Using VASP 6.6.1 with r2SCAN, the search determines the pressure at which the density of In2GeS4 (I-4m2) equals 5.013 g/cm³, within a tolerance of 0.030 g/cm³. No runs can be made between the listed settings, which are 0, 2, 4 and 8 GPa.

At 0 GPa, the starting point, the result is 4.727 g/cm³. The latest result is too low. The next setting is taken from the side indicated by the fact that pressure raises the density, so the search proceeds to 4 GPa, where the value is 5.005 g/cm³. This result lies within the tolerance around the target of 5.013 g/cm³, so the search stops here after two runs.